This entry determines the biaxial strain in the (0001) plane at which TiS2 (CdI2 type) attains a density of 3.171 g/cm³, within a tolerance of 0.007 g/cm³. The calculations use r2SCAN+rVV10 and were run in VASP. Only the settings -1, 0, +1 and +2 % are accessible to calculation.

The first run, at 0 %, gives 3.221 g/cm³. The next run uses +2 % and gives 3.127 g/cm³. This setting was chosen because the value so far was too high, and stretching a crystal usually lowers its density. According to a straight line through the last two points, the target lies at about +1.1 %. Of the available settings, +1 % is nearest. It yields 3.173 g/cm³. This result agrees with the target of 3.171 g/cm³ within the tolerance, and the search ends after three runs.